# Matching a required formation energy within crystals of four elements

The search covers 9 crystals of four elements. Target: a formation energy of -0.4131 eV/atom, tolerance 0.0800 eV/atom. Each candidate is calculated separately with MACE-MPA-0 in MACE.

Candidate volumes per atom from earlier calculations are tabulated below.

| candidate | volume per atom (Å³) |
|---|---|
| Cu2HgGeS4 (Ama2) | 20.808 |
| Al2Ga2SbAs3 (Pm) | 24.846 |
| Co2IrRuSi8 (Cmmm) | 14.083 |
| Mg2ZnCdO4 (P-4m2) | 13.292 |
| In3BP2N2 (P-4m2) | 17.048 |
| Zn2Pb2Te3Se (Pmmm) | 29.037 |
| Sc2AlRuO6 (I4/m) | 10.343 |
| ScInCdO4 (R3m) | 14.217 |
| MgZr2N3Cl (P4/mmm) | 13.894 |

Guide for crystals of four elements: a larger volume per atom mostly means a higher formation energy, according to earlier results.

Starting with Cu2HgGeS4, the calculated formation energy is -0.2034 eV/atom. The result is above the target, so the next candidate has a smaller volume per atom: In3BP2N2, at 17.048 Å³. It gives 0.0851 eV/atom. Against the rule of thumb, In3BP2N2 moved the result away from the target. The volume per atom does not determine the outcome alone. The search goes on. Since the value exceeds the target, Co2IrRuSi8 is chosen next for its smaller volume per atom of 14.083 Å³. Result: -0.4332 eV/atom. This crystal is the one sought. The search is complete.